To find the pressure that brings the density of Sr2ZrNbO6 (P4/mmm) to 5.98 g/cm³ (within 0.02 g/cm³), a series of AM05 calculations was run in SIESTA. Runs are available only at 0, 5, 10 and 15 GPa.

Starting at 0 GPa yields 5.55 g/cm³.

So far the value is too low, and pressure raises the density. On that basis 5 GPa is next. Outcome: 5.70 g/cm³.

On a linear estimate the target lies at about 14.3 GPa. Running at the nearest available setting, 15 GPa, yields 5.98 g/cm³.

The result meets the target (5.98 g/cm³) within tolerance. Search complete.

For reference, the runs are tabulated here in the sequence in which they were carried out.

| pressure (GPa) | density (g/cm³) |
|---|---|
| 0 | 5.55 |
| 5 | 5.70 |
| 15 | 5.98 |